We search 12 crystals that contain germanium for a crystal with a transverse speed of sound of 3.69 km/s, accepting deviations up to 0.10 km/s. Each candidate is calculated separately with PET-OMAD-S in UPET 0.3.1.

The table below gives, for each candidate, the volume per atom obtained in earlier calculations.

| candidate | structure | volume per atom (Å³) |
|---|---|---|
| Si8GeSn | P1 | 21.4 |
| PdGe | Pnma | 15.8 |
| Si7GeC8 | R3m | 10.5 |
| Hf3Ge3N8 | P-6 | 14.5 |
| Si4GeSn | Cm | 22.5 |
| GeSnSe4 | I-4 | 28.1 |
| Si9GeC2 | Cm | 16.4 |
| Pt2SiGe | Pmn2_1 | 15.5 |
| SiGe4Sn | I-4m2 | 24.0 |
| WSiGe | C2/m | 14.1 |
| GeSeS | I2_12_12_1 | 24.9 |
| PdRuGe2 | Pmc2_1 | 15.0 |

Earlier results for crystals that contain germanium show that those with a larger volume per atom mostly have a lower transverse speed of sound, and this guides the choice of the next candidate.

1. We begin with Si9GeC2, and the calculation gives 4.64 km/s.
2. The result is above the target, so we continue with Si8GeSn, a candidate with a larger volume per atom (21.4 Å³), and obtain 3.68 km/s.

The calculation for Si8GeSn gives 3.68 km/s, which is within the tolerance, so the search is complete after two runs.